**Target band gap of PHF2 (P2_12_12_1): scan over pressure**

At which pressure does the band gap of PHF2 (P2_12_12_1) come to 2.48 eV, within 0.05 eV? Runs with r2SCAN in Quantum ESPRESSO 7.5 were made to find out. Relaxation of the structures had been done with r2SCAN+D3(BJ), ahead of the calculations listed here. No runs were possible between or beyond the listed settings, which were 0, 1.5, 3 and 6 GPa.

At 0 GPa, the first run gave 3.42 eV.

With the first run already at the end of the available settings and its result too high, only one side was left to search. The run at 3 GPa followed and gave 2.86 eV.

From the last two runs, a linear estimate pointed to about 5.0 GPa. At 6 GPa, the nearest setting available, the result was 2.51 eV.

That met the target of 2.48 eV within the tolerance, so the search stopped.